Here we search 11 elemental crystals for one whose minimum direct gap comes to 7.39 eV within 0.20 eV. Calculations with rev-vdW-DF2 in Quantum ESPRESSO 7.5 are run for one candidate at a time.

Earlier calculations already give the mean nearest-neighbour distance of each candidate, as listed in the following table.

```
candidate	mean nearest-neighbour distance (Å)
S (P3_221)	2.090
N (Immm)	1.105
N (P6_3/mmc)	1.109
C (diamond)	1.547
S (Pnnm)	2.081
O (C2/m)	1.216
N (P4_2/mnm)	1.108
S (C222_1)	1.983
N (R-3c)	1.108
Se (R-3)	2.433
N (Pa-3)	1.108
```

To choose among the candidates, we relied on a trend seen in earlier results for elemental crystals: a larger mean nearest-neighbour distance mostly goes with a smaller minimum direct gap. First we calculate S (P3_221), which gives 1.83 eV. That is too low. The next candidate should have a smaller mean nearest-neighbour distance, so we choose N (Immm), with 1.105 Å, and obtain 7.43 eV. This crystal fulfils the target of 7.39 eV. It is the one we were looking for, found after two runs.